At which biaxial strain in the (0001) plane does the density of SiC (P6_3mc) reach 3.286 g/cm³, within 0.010 g/cm³? We answer this with Tersoff calculations in LAMMPS 22 Jul 2025. We can run the calculation at -3.6, -2.4, -1.2 and 0 %, but not at any other setting.

At 0 %, the first result is 3.215 g/cm³. The current result is too low, and stretching a crystal usually lowers its density. The search accordingly continues with -2.4 % and obtains 3.354 g/cm³. Drawing a straight line through the last two points gives about -1.2 %. The nearest setting we can use, -1.2 %, yields 3.284 g/cm³. That meets the target of 3.286 g/cm³ within the tolerance. The search ends after three runs.